## Which biaxial strain in the (001) plane gives Al2NiRu (P4/mmm) the wanted density?

The question here is at which biaxial strain in the (001) plane the density of Al2NiRu (P4/mmm) reaches 7.014 g/cm³, within 0.010 g/cm³. Calculations with PBE in VASP answer it. Keep in mind that we can only run the calculations at -1.6, -0.8, 0, +0.8 and +1.6 %, so the answer has to be one of those settings.

I started at +0.8 %, which gives 6.808 g/cm³. The current result is too low, and stretching a crystal usually lowers its density. Putting those two together, the next setting to try was -0.8 %. It gave 6.945 g/cm³. The last two points, joined by a straight line, hit the target at about -1.61 %. The nearest setting to that is -1.6 %, which comes out at 7.013 g/cm³. This result is within the tolerance, which ends the search.